B2AsN (P-4m2): adjusting the strain along [001] under uniaxial stress to set the density

Runs with r2SCAN in VASP were used to locate the strain along [001] under uniaxial stress at which the density of B2AsN (P-4m2) equals 4.817 g/cm³ to within 0.005 g/cm³. Calculations can only be done at -1.6, -0.8, 0, +0.8 and +1.6 %.

The first run, at +1.6 %, gives 4.749 g/cm³. So far the value is too low. The next setting follows from the fact that stretching a crystal usually lowers its density, which points to +0.8 %. Its result is 4.772 g/cm³. Drawing a straight line through the last two results gives roughly -0.77 %. The next run is at -0.8 %, the nearest available setting, and gives 4.817 g/cm³. This is close enough to 4.817 g/cm³, and the search ends after three runs.